This record follows a search through 10 crystals that contain titanium for a density of 6.937 g/cm³, within 0.100 g/cm³. Each candidate is calculated in turn with SCAN, using VASP.

For all candidates the mean atomic mass is already known. It is listed here.

```
candidate              mean atomic mass (u)
TiTaC2 (P-6m2)                        63.21
TiNbRuN3 (P3m1)                       47.31
TiGe (rock salt)                      60.25
TiNbGe4 (F222)                        71.88
TiTe (WC type)                        87.73
TiB2 (P6/mmm)                         23.16
Ti2Al2Cu2PtRh (P-4m2)                 71.85
TiNbN2 (P4/mmm)                       42.20
HfTiSi2 (Pmmm)                        70.63
BaTiO3 (P4mm)                         46.64
```

The choice is guided by what earlier results show for crystals that contain titanium: where the mean atomic mass is higher, the density is mostly higher as well. Starting with TiNbGe4, we obtain 7.518 g/cm³. The value is too high, which points to a lower mean atomic mass. The next choice, TiTaC2 at 63.21 u, yields 9.643 g/cm³. Contrary to the rule of thumb, TiTaC2 takes us further from the target. The mean atomic mass clearly does not decide everything, and we carry on. Since the result exceeds the target, the next choice is TiB2, whose mean atomic mass of 23.16 u is lower. It yields 4.525 g/cm³. A straight line through the two latest results meets the target at a mean atomic mass of about 42.03 u, so the next candidate is TiNbN2, at 42.20 u. It yields 6.912 g/cm³. So this is the crystal that was looked for, and no further candidates need to be checked.